# Which of the crystals of three elements reaches the wanted formation energy

This search goes through 14 crystals of three elements to find a formation energy of -0.8227 eV/atom, within 0.0600 eV/atom. One candidate is calculated at a time, using r2SCAN in GPAW 26.7.0. For each candidate, the mean atomic mass is already available:

```
candidate          mean atomic mass (u)
NbVC2 (Imma)                       42.0
HfSiO4 (I4_1/amd)                  45.1
Cs2SnAs2 (Ibam)                   106.9
HfRuN (Pm)                         97.9
MgCdTe2 (P3m1)                     98.0
Pt2BrN (P-4m2)                    121.0
In4As3P (I-42m)                    89.4
LiAuTe4 (P2/c)                    119.1
CrHO2 (Pmn2_1)                     21.3
HgPtS2 (P3m1)                     114.9
TaCrN2 (Imm2)                      65.2
ZrTiC (R3m)                        50.4
ZnGeO3 (Pnma)                      37.2
ZrTaSi2 (Pmmm)                     82.1
```

In crystals of three elements, as earlier results show, the formation energy mostly rises with the mean atomic mass: a higher mean atomic mass goes with a higher formation energy. This guides the search.

For a start, LiAuTe4 is taken. Its formation energy is -0.3222 eV/atom. The result is above the target. A crystal with a lower mean atomic mass is next, HfRuN at 97.9 u, and it gives -0.6123 eV/atom. A straight line through the last two results reaches the target at a mean atomic mass near 82.5 u. Next is ZrTaSi2, closest at 82.1 u, which gives -0.3559 eV/atom. For ZrTaSi2 the value went the wrong way, contrary to the rule of thumb. The mean atomic mass alone does not decide the outcome, and the search continues. Since the value is too high, TaCrN2 is chosen next for its lower mean atomic mass, 65.2 u. It gives -0.8532 eV/atom. The result meets the target value -0.8227 eV/atom. This crystal is the one sought, found after four runs.